InPd5As (P4/mmm): finding the biaxial strain in the (001) plane that gives the wanted mean nearest-neighbour distance

For InPd5As (P4/mmm), which biaxial strain in the (001) plane gives a mean nearest-neighbour distance of 2.6039 Å? A result within 0.0020 Å counts. We find out with PBE in VASP. Pick from -1, 0, +1 and +2 %. Those are the only settings we can run.

The first try is at 0 %, and it gives 2.6177 Å. With the value too high, we look to what we know: stretching a crystal usually moves its atoms apart. This points to −1 %, which gives 2.6035 Å. This is close enough to the target of 2.6039 Å, and we stop after two runs. An interpolation between the runs puts exactly 2.6039 Å at roughly −0.97 %.